Which of the crystals that contain indium has the wanted Young's modulus

This entry records a search among 11 crystals that contain indium for a Young's modulus of 199 GPa, within 9 GPa. I run r2SCAN in the unnamed code for one candidate at a time.

Earlier calculations give the following volume per atom for the candidates:

```
candidate   structure  volume per atom (Å³)
GaIn3As2P2         Pm                25.576
Sc3Ga2InN6         Cm                10.943
In2Ru          P4/mmm                21.056
Sc4InN5          Immm                11.635
AlInBi2          Amm2                28.383
AlGa2In3P6       P31m                22.990
AlInP2             Cm                22.951
In3AsP2          P3m1                26.642
Li2LuInO4       I-4m2                11.311
In2HgTe4        I-42m                36.039
ScInO3            R32                12.244
```

In earlier results for crystals that contain indium, the volume per atom and the Young's modulus mostly move in opposite directions, with a larger volume per atom usually meaning a lower Young's modulus. This guides my choice. Starting with AlGa2In3P6, I obtain a Young's modulus of 106 GPa. The result is too low. Next is ScInO3, whose volume per atom is smaller at 12.244 Å³, and it gives 199 GPa. So this is the one, found after two runs.